# Finding a crystal with a chosen transverse speed of sound among crystals of space group P4/nmm

Here we search among 9 crystals of space group P4/nmm for a transverse speed of sound of 1.729 km/s. A result within 0.060 km/s counts as a match. We calculate the candidates one after another with PET-OMat-S in UPET 0.3.1. The following table gives the mean atomic mass of each candidate. These values are known before the search begins.

```
candidate  mean atomic mass (u)
NbMo                         94
LiScCoH5                     14
CoPdGe                       79
LaHS                         57
LiBeSb                       46
SrTiBePb2                   112
GdNiSi                       81
TaRuN                        99
NiIrAs                      109
```

Earlier calculations on crystals of space group P4/nmm show a trend that guides our choice: crystals of this kind with a higher mean atomic mass mostly have a lower transverse speed of sound. We start with LiScCoH5, whose transverse speed of sound comes out as 3.471 km/s. The result is above the target. Moving to a higher mean atomic mass leads to TaRuN, whose mean atomic mass is 99 u. The calculation gives 3.462 km/s. Since the value exceeds the target, the next candidate should have a higher mean atomic mass. The calculation for SrTiBePb2, whose mean atomic mass is 112 u, gives 1.708 km/s. That is within the tolerance, which means we have found the crystal we wanted.